**Finding the pressure that gives HfS2 (CdI2 type) a chosen minimum direct gap**

This part searches for a value of the pressure that brings the minimum direct gap of HfS2 (CdI2 type) to 3.1 eV. Results within 0.1 eV count as a match. The method is evGW0@PBEsol, and the program is VASP. The structures used here come from an earlier relaxation with HSE06+D3. We were limited to runs at 0, 2, 4 and 8 GPa.

The search begins at 8 GPa. Here the result is 2.4 eV. The first result, taken at the outermost setting, was under the target. The search can only move one way from there, so 4 GPa followed, giving 2.7 eV. I drew a straight line through the last two results. It meets the target at about -1.3 GPa. The nearest setting is 0 GPa, which gives 3.1 eV. The result matches 3.1 eV within the tolerance. So the search stops after three runs.